Search over biaxial strain in the (001) plane for a target mean nearest-neighbour distance in ScInN2 (C2/m)

Using MACE 0.3.16 with MACE-MPA-0, runs for ScInN2 (C2/m) at different values of biaxial strain in the (001) plane are made until the mean nearest-neighbour distance comes within 0.0040 Å of 2.2353 Å. Available settings for the runs: 0, +1.5, +3 and +4.5 %, and no others.

The search starts at 0 %, which gives 2.2747 Å. With the starting run at the edge of the range and its value too high, all remaining candidates lie on one side. Result for +3 %: 2.2462 Å.

From the last two runs, a linear estimate gives roughly +4.1 %. The closest setting that can be run is +4.5 %, and it yields 2.2277 Å. Neither +3 % nor +4.5 % comes within tolerance of the target, although the two neighbours bracket 2.2353 Å. Of the two, +4.5 % is closer, at 2.2277 Å. By linear interpolation the target would sit at about +3.9 %.